Searching among crystals with the fluorite structure for a target shear modulus

Which of 8 crystals with the fluorite structure has a shear modulus of 93.50 GPa, within 2.00 GPa, is settled here by calculating the candidates one after another with SevenNet-l3i5 in SevenNet. The table below lists the formation energy of each candidate, taken from earlier calculations.

```
candidate  formation energy (eV/atom)
NiSi2                         -0.3610
HfO2                          -3.4705
TiO2                          -2.7567
ZrO2                          -3.2785
CrH2                           0.0485
CoSi2                         -0.4944
TiF2                          -2.7789
SnO2                          -1.3954
```

Earlier results for crystals with the fluorite structure show that those with a higher formation energy mostly have a lower shear modulus. This guides the choice among the candidates.

1. First, TiO2 is calculated, giving a shear modulus of 64.26 GPa.
2. Next comes ZrO2, chosen for its lower formation energy of -3.2785 eV/atom because the last result was too low, and it yields 93.41 GPa.

With this result inside the tolerance, the search among crystals ends after two runs.